Screening crystals of space group P3m1 for a target mean nearest-neighbour distance

The aim is to find, among 12 crystals of space group P3m1, one with a mean nearest-neighbour distance of 2.5272 Å within 0.0300 Å. Candidates are calculated one by one using r2SCAN+rVV10 in VASP 6.6.1.

The candidates, with their known values of mean atomic mass, are as follows.

| candidate | mean atomic mass (u) |
|---|---|
| TiPbC2 | 70 |
| GeS | 52 |
| LiInTe2 | 94 |
| HfPtSe2S2 | 99 |
| HfWSeS3 | 90 |
| AlSiPbH | 66 |
| Si3Ge2PbC2 | 58 |
| AlB5P2N4 | 17 |
| NbWTeSe3 | 107 |
| HfNbTe3S | 114 |
| InGeBi3Se7 | 114 |
| InGe2SbTe5 | 113 |

In earlier results for crystals of space group P3m1, crystals whose mean atomic mass is higher mostly have a mean nearest-neighbour distance that is larger as well. This trend steers the search.

We begin with HfNbTe3S, which gives 2.7355 Å. As the value exceeds the target, a crystal with a lower mean atomic mass is chosen next. This is HfPtSe2S2, at 99 u, and the result is 2.5109 Å. With 2.5109 Å, HfPtSe2S2 is within tolerance of the target. In total, two runs were needed.